Our question is simple to state: what biaxial strain in the (10-10) plane brings the volume per atom of AlInCu2O4 (P-3m1) to 12.246 Å³, to within 0.040 Å³? Calculations with SevenNet-l3i5 in SevenNet 0.13.0 will tell us. Runs are available at -1.5, 0, +1.5 and +3 % and at no other settings.

A first calculation at 0 % yields 12.149 Å³.

It helps to recall that stretching a crystal usually gives it more volume. With the value too low, this points us toward +3 %, which gives 12.525 Å³.

Now the target is bracketed by 0 % and +3 %. A run at +1.5 %, between the two, gives 12.331 Å³.

The search ends without a match. The settings 0 % and +1.5 % sit next to each other, and the target of 12.246 Å³ falls between their results, yet both miss the tolerance. Of the two, +1.5 % comes closest with 12.331 Å³. If we draw a straight line between the two results, it meets the target at roughly +0.8 %.